At which biaxial strain in the (001) plane does the density of Mg3Br4F2 (I4/mmm) reach 3.12 g/cm³, within 0.01 g/cm³? I answer this with PBEsol calculations in SIESTA. My calculations cover -1.2, 0, +1.2 and +2.4 % and nothing else.

I start at +1.2 %, which gives 3.06 g/cm³. So far the result is too low, and stretching a crystal usually lowers its density. I therefore tried 0 % next and got 3.12 g/cm³. That is close enough to the target of 3.12 g/cm³, and the search ends here.